The question addressed here is at which biaxial strain in the (001) plane the in-plane stress of Mg2Pb (antifluorite) comes to 1.004 GPa, allowing a deviation of 0.100 GPa. Calculations with PBEsol, run in SIESTA 5.4.2, are used to answer it. The settings available for runs are -1.5, -0.75, +0.75 and +1.5 %, and each run uses exactly one of them.

The first run, at −1.5 %, gives −1.179 GPa. The value so far was too low, and since more stretching needs more tensile stress, the search moved to +0.75 %, which gave 0.552 GPa. Drawing a straight line through the two most recent results puts the target at about +1.34 %. The closest setting that can be used is +1.5 %, which gives 1.049 GPa. That result lies close enough to the target of 1.004 GPa, and no further runs were needed.

Each run mentioned in this section appears in the table below, arranged in the order of execution.

```
strain (%)	in-plane stress (GPa)
-1.5	-1.179
0.75	0.552
1.5	1.049
```